This section looks for the pressure that brings the band gap of GeO2 (rutile) to 4.41 eV within 0.10 eV. Each run is an r2SCAN calculation in the unnamed code. The settings we are able to run are -2, -1, 0, 1.8, 4.2, 9, 18, 30, 45 and 60 GPa, and no others.

We start at 0 GPa and get 2.51 eV. Too low so far. To see which way the value moves, we try -2 GPa and get 2.41 eV. A straight line through the last two runs reaches the target at about 38.0 GPa. The nearest setting available is 45 GPa, which gives 4.45 eV. This is within the tolerance of the target, so the search stops here.